Target electron affinity for ZnS (zinc blende): a scan over thickness of a film with (110) faces

This search looks for the thickness of a film with (110) faces that brings the electron affinity of ZnS (zinc blende) to 3.383 eV. A deviation of up to 0.020 eV is accepted. All runs use HSE06@PBE in GPAW. The geometries used here come from an earlier relaxation with r2SCAN. The set of possible settings was limited to 3.9, 7.7, 11.6 and 15.4 Å.

At 3.9 Å, the calculation yields 2.939 eV. Since the first setting lies at one end of the range, a result that is too low leaves only one side open. The search moves to 7.7 Å. This run gives 3.260 eV. The direction was right, but the step was too small. A run at 11.6 Å goes further and yields 3.342 eV. Moving further in the same direction, we run at 15.4 Å. It returns 3.388 eV. The tolerance is met, and the search stops after four runs.